At which share of Mo replaced by W does the work function of MoTe2 (single layer) reach 4.474 eV, within 0.005 eV? I answer this with PBE calculations in Quantum ESPRESSO. The available settings are 0, 25, 50, 75 and 100 %, and I have no runs between them.

The first run, at 100 %, gives 4.405 eV.

The first run uses the setting at one end of the range and gives a value that is too low. Only settings on one side remain, so 50 % comes next. It gives 4.472 eV. With this, the search is done. The result is within the tolerance, and it took two runs.